# Screening of point defects in crystals that contain molybdenum by substitution energy

Among 9 point defects in crystals that contain molybdenum, the one with a substitution energy of 5.768 eV, within 0.100 eV, is sought. The substitution energy is calculated with PBE+D3(BJ) in VASP 6.6.1 for one candidate at a time.

Values of change in volume per atom from earlier calculations are given for each candidate in the following table.

| candidate | crystal structure | defect | change in volume (%) |
|---|---|---|---|
| WMoSe4 | P-6m2 | V-doped, −1.2% biaxial strain in the (0001) plane, cell of 24 atoms | −1.0 |
| NbMo3S8 | Pmm2 | Al-doped, cell of 24 atoms | 1.6 |
| WMoSe2S2 | P-3m1 | Nb-doped, cell of 36 atoms | 0.1 |
| MoSeS | P-3m1 | Sb-doped, −3% biaxial strain in the (0001) plane, cell of 24 atoms | 1.7 |
| MoTeSe | P-3m1 | S-doped, cell of 24 atoms | −0.7 |
| NbMoSe2S2 | P3m1 | Sb-doped, cell of 24 atoms | 0.2 |
| Mo4Te3Se5 | P3m1 | S-doped, cell of 36 atoms | −0.5 |
| W3MoTe2Se6 | Pmm2 | I-doped, cell of 24 atoms | −0.4 |
| WMoTeSe3 | P3m1 | P-doped, cell of 24 atoms | −2.1 |

For point defects in crystals that contain molybdenum, it is known from earlier results that a larger change in volume per atom is mostly accompanied by a higher substitution energy. This trend is used to select the next candidate. The search starts with S-doped Mo4Te3Se5, which gives −0.436 eV. This result is below the target, so a crystal with a larger change in volume per atom is taken next: Sb-doped MoSeS, whose change in volume per atom is 1.7 %. It gives 5.771 eV. This crystal is therefore accepted as the one looked for, and the search is concluded.